Goal: a volume per atom of 11.724 Å³, within 0.400 Å³, among 10 crystals of space group Pnma. Candidates are calculated singly with PET-OMat-S in UPET. The table below lists the mean atomic mass of every candidate, known beforehand.

| candidate | mean atomic mass (u) |
|---|---|
| NaAgSe | 69.94 |
| LiNiP | 32.20 |
| BaI2 | 130.38 |
| CaGaPt | 101.63 |
| Mg2SiO4 | 20.10 |
| Pt2Ge | 154.26 |
| AlNi | 42.84 |
| CaH2 | 14.03 |
| SrH2 | 29.88 |
| BaH2 | 46.45 |

Earlier results hold a useful trend for crystals of space group Pnma. Their volumes per atom mostly rise with their mean atomic masses, so a higher mean atomic mass points to a larger volume per atom, and this guides the choice. The first candidate is AlNi, with a volume per atom of 12.232 Å³. This is too high, so the next candidate has a lower mean atomic mass: SrH2, at 29.88 u. It gives 14.947 Å³. For SrH2, the result lies further from the target than before. This shows that the mean atomic mass does not determine everything. Since the value exceeds the target, CaH2 is chosen next for its lower mean atomic mass of 14.03 u. Result: 11.879 Å³. Its value matches the target of 11.724 Å³ within the tolerance, so this is the crystal we were looking for.